Finding the strain along [0001] under uniaxial stress that gives CuSn (NiAs type) a chosen Fermi velocity

The task is to find the strain along [0001] under uniaxial stress at which CuSn (NiAs type) has a Fermi velocity of 12.019 ×10⁵ m/s, to within 0.020 ×10⁵ m/s. The calculations use r2SCAN+SOC in the unnamed plane-wave code. Only the following settings are available for runs: -4.5, -3, -1.5 and 0 %.

The first run, at 0 %, gives 11.698 ×10⁵ m/s. An initial calculation at the limit of the range gave a value below the target. Only settings in one direction are therefore left, and -3 % follows with 11.933 ×10⁵ m/s. From a straight line through the last two points we estimate -4.1 %. The closest setting available is -4.5 %, giving 12.027 ×10⁵ m/s. We have reached the target of 12.019 ×10⁵ m/s within the tolerance, which ends the search.